# Search over biaxial strain in the (001) plane for a target mean nearest-neighbour distance of ZrTiO4 (I-4m2)

Using LAMMPS 22 Jul 2025 with rigid-ion Morse, we change the biaxial strain in the (001) plane for ZrTiO4 (I-4m2) until its mean nearest-neighbour distance lies within 0.0007 Å of 1.9697 Å. Calculations are limited to the settings -3, -2, -1 and 0 %.

A first calculation at −3 % yields 1.9650 Å. So far the result is too low, and stretching a crystal usually moves its atoms apart. The search therefore moves to −2 % and obtains 1.9676 Å. A linear estimate based on the last two runs gives about −1.2 %. The closest setting available is −1 %, with 1.9709 Å. Between the neighbouring settings −2 % and −1 % the result passes 1.9697 Å, yet both miss the tolerance. The nearer is −1 % at 1.9709 Å, and interpolating between them gives roughly −1.4 %.